**Search among crystals that contain indium for a prescribed band gap**

From a set of 10 crystals that contain indium, a crystal with a band gap of 1.05 eV, within 0.10 eV, is to be found by successive LAK calculations with VASP. The crystal structures were not relaxed in these calculations but taken from a prior relaxation with LDA.

The following table gives the mean atomic mass of each candidate, which is known in advance.

| candidate | structure | mean atomic mass (u) |
|---|---|---|
| InAuSn2 | P-3m1 | 137.3 |
| AlInO3 | R3c | 38.0 |
| In2Pd8Se | P4/mmm | 105.5 |
| Ga7InN8 | P3m1 | 44.7 |
| GaIn3As4 | P-43m | 89.2 |
| ScAlInN3 | C2/m | 38.1 |
| AlGa2InSb4 | Cm | 96.0 |
| YGaInN3 | Cm | 52.6 |
| Ga4InAs5 | R3m | 76.8 |
| Sc8AlInN10 | P2/m | 32.1 |

The choice of candidates is guided by earlier results for crystals that contain indium, in which those with a higher mean atomic mass mostly show a smaller band gap.

1. For YGaInN3, chosen as the starting candidate, the band gap is found to be 2.51 eV.
2. Since this result is too high, a crystal with a higher mean atomic mass is selected next: AlGa2InSb4, with 96.0 u, which gives 0.72 eV.
3. A linear estimate from the last two results puts the target near a mean atomic mass of 88.0 u. The nearest remaining candidate, GaIn3As4, with 89.2 u, yields 0.87 eV.
4. The target is estimated at a mean atomic mass of about 81.0 u by a straight line through the last two points, and Ga4InAs5, with 76.8 u, is the closest remaining choice. It gives 1.06 eV.

This result is within the tolerance, so this crystal was identified as the one sought.